This search varies the pressure for AlBN2 (P3m1) until its volume per atom comes within 0.010 Å³ of 8.147 Å³. Each run uses PBEsol in Quantum ESPRESSO. Runs are possible only at 0, 2, 4 and 8 GPa.

Starting at 0 GPa, the calculation returns 8.218 Å³. The value so far is too high. Since pressure lowers the volume per atom, the next run uses 2 GPa. It gives 8.153 Å³. That is within the tolerance. The search ends after two runs.